The question is which of 11 crystals that contain boron has a mean nearest-neighbour distance of 2.1481 Å, within 0.0300 Å. The mean nearest-neighbour distance is calculated one candidate at a time with PBE in VASP.

Each candidate's mean atomic mass is already known. The table below shows these values.

```
candidate           mean atomic mass (u)
B3BiO6 (C2)                           34
MgPbB4C4 (P2/m)                       32
AlB2N3 (Imm2)                         15
GaIn2BN4 (Pm)                         46
B2SbAs (P-4m2)                        55
LaDyRu6BC3 (P-6m2)                    80
AlB4SbAs4 (Cm)                        49
LiAgSi2B2 (P-3m1)                     32
Ga3BSb4N8 (Pm)                        51
AlB4As5 (R3m)                         44
CsBe2BO3F2 (R32)                      28
```

The choice of candidates follows a trend seen in earlier results for crystals that contain boron. In these, a higher mean atomic mass usually comes with a larger mean nearest-neighbour distance.

First, GaIn2BN4 is calculated. The result is 1.8225 Å.

This is too low. A crystal with a higher mean atomic mass is next: B2SbAs, with 55 u. It gives 2.1603 Å.

This is the crystal that was looked for. No further candidates need to be checked.